One at a time, candidates from 13 crystals that contain oxygen are calculated with PBE in GPAW until one shows an effective electron mass of 2.762 mₑ, within 0.050 mₑ. All structures used here had first been relaxed with PBEsol. For each candidate the minimum direct gap is already known from earlier work of this kind and appears in the table that follows.

```
candidate   structure  minimum direct gap (eV)
Li4GeO4           P-1                     4.29
Cd2GeSnO6          R3                     0.91
GeSnO4         I4_1/a                     1.32
TaSbO5           P2/m                     1.62
ZrSiO4       I4_1/amd                     4.98
TiZnO3           C2/m                     3.55
Si2As3PO14         P1                     2.79
LuYH6O6           P-6                     3.95
Hf2In2O7         C2/m                     2.74
HfSiGe2O8        Pmmm                     1.60
AlGaBi2O6          R3                     3.17
SrTi2PbO6       Fm-3m                     2.01
Y2HfGeO7           Cm                     4.51
```

For crystals that contain oxygen, previous results indicate that the effective electron mass is mostly larger where the minimum direct gap is larger. The search uses this to select candidates. The calculation for the first candidate, TaSbO5, yields 0.296 mₑ. The value falls short of the target, so the search moves to a larger minimum direct gap, taking ZrSiO4 (4.98 eV). Its result is 2.779 mₑ. This crystal meets the target, and the search ends after two runs.